The pressure at which B2AsN (P-4m2) reaches a given lattice parameter c

At what pressure does the lattice parameter c of B2AsN (P-4m2) come to 4.244 Å, within 0.002 Å? This is answered by calculations with r2SCAN, carried out in VASP. Calculations exist at 0, 3, 6 and 9 GPa. Settings in between were not run.

Starting at 0 GPa, the calculation gives 4.279 Å. The value so far is too high. Since pressure usually shortens the lattice parameters, the next run uses 3 GPa, which gives 4.262 Å. Drawing a straight line through the last two results puts the target near 6.2 GPa. The closest setting that can be used is 6 GPa, and it gives 4.245 Å. This meets the target of 4.244 Å within the tolerance. The search took three runs in total.